## Selection of a crystal by minimum direct gap from crystals of four elements

The target was a minimum direct gap of 2.6 eV, within 0.1 eV, among 11 crystals of four elements. Calculations used PBE in the unnamed code, one candidate at a time. Earlier calculations had already given the volume per atom for every candidate. These values are shown in the table.

```
candidate,volume per atom (Å³)
NaLaSeO (R3m),22.6
AlGa3As2P2 (Cm),22.2
CaZnAsI (R3m),31.5
CaZrAg2Te4 (Cmm2),29.0
AlGaIn2P4 (Cm),23.5
HfSi2SnO8 (Cmmm),10.3
SnPb2Te2Se (P-3m1),32.7
Zn3HgSeS3 (P3m1),22.6
YAl3Ga2N6 (Cm),12.2
Mg2CdHgSe4 (Pmm2),28.5
Cd5TeSe3S (Imm2),30.2
```

For crystals of four elements, earlier results indicated that the minimum direct gap was mostly smaller when the volume per atom was larger. Candidates were picked on that basis.

1. The search began with AlGaIn2P4, which gave 1.1 eV.
2. Too low. A smaller volume per atom was sought, and HfSi2SnO8, at 10.3 Å³, gave 2.6 eV.

The match was found here, after two runs.